## Searching crystals of space group P3m1 for the desired effective electron mass

This section follows a search through 11 crystals of space group P3m1 for an effective electron mass of 0.06 mₑ, with a tolerance of 0.01 mₑ, where each candidate was calculated in turn with r2SCAN+rVV10 in VASP. The calculations start from structures that had already been relaxed with PBE.

Known from earlier work, the band gap of each candidate appears in the table below.

| candidate | band gap (eV) |
|---|---|
| Al6AsP5 | 1.9 |
| ZrHfSnO6 | 3.0 |
| MnCdTe2 | 1.1 |
| In6AsP5 | 0.6 |
| ZnCd2Te2Se | 0.8 |
| CdPbSe2 | 1.2 |
| CdPbTe2 | 1.0 |
| Y2GaN3 | 0.8 |
| MgCd2Te2Se | 0.9 |
| Mg3TeSeS | 1.9 |
| AlGaInP3 | 1.4 |

For crystals of space group P3m1, previous results indicate that the effective electron mass is mostly larger when the band gap is larger, and the search made use of this. For MnCdTe2, the first candidate, the calculated effective electron mass is 0.10 mₑ. To bring the value down, the search moves to a smaller band gap and takes MgCd2Te2Se (0.9 eV), which gives 0.12 mₑ. With MgCd2Te2Se, the value moves away from the target rather than toward it, so the band gap cannot be the whole story. The search therefore continues. Since the result lies above the target, the next candidate has a smaller band gap. It is In6AsP5, at 0.6 eV, and it gives 0.05 mₑ. This is the crystal the search was looking for, so no further candidates were examined.